At which strain along [100] under uniaxial stress does the uniaxial stress of Ge3SnO8 (C2/m) reach -1.6 GPa within 0.3 GPa? Determined by calculations with PBEsol in VASP 6.6.1. Calculations can be run at -2, -1, +1 and +2 % and at no other settings.

Run 1 at +1 %: 1.6 GPa. It is known that more stretching needs more tensile stress. With the value too high, this favours -2 %, which gives -3.3 GPa. By a straight line through the last two runs, the target lies at about -1.0 %. Run at -1 %, the nearest available: -1.5 GPa. The search is complete after three runs, as this result lies within tolerance.